The question is which of 12 crystals of three elements has an effective hole mass of 1.7 mₑ, to within 0.1 mₑ. The effective hole mass is calculated for one candidate at a time with SCAN in VASP 6.6.1. Values of band gap already calculated for the candidates:

<table>
<tr><th>candidate</th><th>structure</th><th>band gap (eV)</th></tr>
<tr><td>Al3BiO6</td><td>R3</td><td>3.1</td></tr>
<tr><td>Al3GaSb4</td><td>P-4m2</td><td>1.0</td></tr>
<tr><td>NaReS4</td><td>I4_1/amd</td><td>0.5</td></tr>
<tr><td>HfGeO3</td><td>P4mm</td><td>1.7</td></tr>
<tr><td>ThNiSn</td><td>half-Heusler</td><td>0.4</td></tr>
<tr><td>AlInSe3</td><td>Cm</td><td>1.1</td></tr>
<tr><td>HfSn3O8</td><td>P-42m</td><td>2.4</td></tr>
<tr><td>Al3Sb2As</td><td>I-4m2</td><td>1.2</td></tr>
<tr><td>Mg4Te3Se</td><td>P3m1</td><td>2.6</td></tr>
<tr><td>LaScO3</td><td>P3m1</td><td>4.0</td></tr>
<tr><td>Al2BP3</td><td>P3m1</td><td>1.3</td></tr>
<tr><td>Al2InAs3</td><td>I-4m2</td><td>1.5</td></tr>
</table>

For crystals of three elements, earlier data show a larger effective hole mass mostly accompanying a larger band gap. That trend informs which candidate comes next.

A first run on Al2InAs3 returns an effective hole mass of 0.2 mₑ. Below target, hence a candidate with a larger band gap: LaScO3, with 4.0 eV, giving 2.0 mₑ. Above target, hence a candidate with a smaller band gap: Mg4Te3Se, with 2.6 eV, giving 0.6 mₑ. Since that is too low, Al3BiO6 is run next for its larger band gap (3.1 eV). It gives 1.7 mₑ. That is the one. Four runs in all.